The aim is to find the biaxial strain in the (0001) plane at which ScInO3 (R-3) has a strain normal to the plane of 0.84 %, within 0.08 %. The strain normal to the plane is calculated with MACE-MPA-0 in MACE. The available settings are limited to -1, -0.5, +0.5 and +1 %.

The first run, at -0.5 %, gives 0.42 %.

It is known that a crystal that is stretched in a plane usually gets thinner across it. With the value so far too low, the search moves to -1 %, which yields 0.84 %. The target value 0.84 % is reached within the tolerance, which ends the search.